The task is to find, among 9 crystals of two elements, a crystal with a minimum direct gap of 1.2 eV, within 0.2 eV. Each candidate is calculated in turn with LDA in ABINIT 10.8.3. Before these calculations, all structures had been relaxed with PBEsol.

For every candidate, the mean atomic mass is already known and listed here.

| candidate | structure | mean atomic mass (u) |
|---|---|---|
| Ge3N4 | I-43d | 39 |
| RuSi | P2_13 | 65 |
| PtS | P4_2/mmc | 114 |
| BaS3 | P-42_1m | 58 |
| MgO | rock salt | 20 |
| ZrO2 | rutile | 41 |
| GaF3 | R-3c | 32 |
| ZrO2 | I4_1/amd | 41 |
| Cs2S3 | Cmc2_1 | 72 |

For crystals of two elements, earlier results suggest a simple guide: a higher mean atomic mass usually comes with a smaller minimum direct gap. First up is PtS. Its minimum direct gap is 0.5 eV. That is too low, so the next candidate should have a lower mean atomic mass: Cs2S3, with 72 u. It gives 1.3 eV. That lies close enough to 1.2 eV, so this is the crystal the search was meant to find.